The aim is to find the pressure that brings the change in volume per atom of Si (diamond) to -7.448 %, with a tolerance of 0.300 %. Runs were done with PBE in SIESTA 5.4.2. Calculations can be carried out at 2, 4, 6 and 8 GPa only.

Starting at 6 GPa, the result is -5.970 %. Because the value lies above the target and the direction is unknown after one run, a run at 8 GPa followed. It gives -7.573 %. The target of -7.448 % is thus met within tolerance, and the search stops here.